To see where the volume per atom of YSn3 (Fm-3m) comes to 26.9 Å³ within 0.1 Å³, I varied the pressure and calculated each case with PET-OMat-S in UPET. The settings available to me are 0, 1, 2 and 3 GPa, and nothing in between.

Starting at 1 GPa, I got a value of 27.5 Å³. The value so far was too high. Since pressure lowers the volume per atom, I knew which side to go to, and the next run at 3 GPa gave 26.6 Å³.

The last two runs, joined by a straight line, point to about 2.3 GPa. I went with 2 GPa, the closest I could do, which gave 27.0 Å³. That does it: 2 GPa, with a value of 27.0 Å³, found in three runs.